Biaxial strain in the (001) plane as a route to a target mean nearest-neighbour distance in Zr2TiPtSi4 (Pm)

Task: find the biaxial strain in the (001) plane that gives Zr2TiPtSi4 (Pm) a mean nearest-neighbour distance of 2.5261 Å, within 0.0020 Å. The answer comes from r2SCAN calculations done in VASP. Only -1, 0, +1 and +2 % are possible as settings for the runs.

Starting at 0 %, the calculation gives 2.5091 Å.

The current result is too low, and stretching a crystal usually moves its atoms apart. The search therefore continues with +2 %, which gives 2.5254 Å.

This is within the tolerance. The search is complete.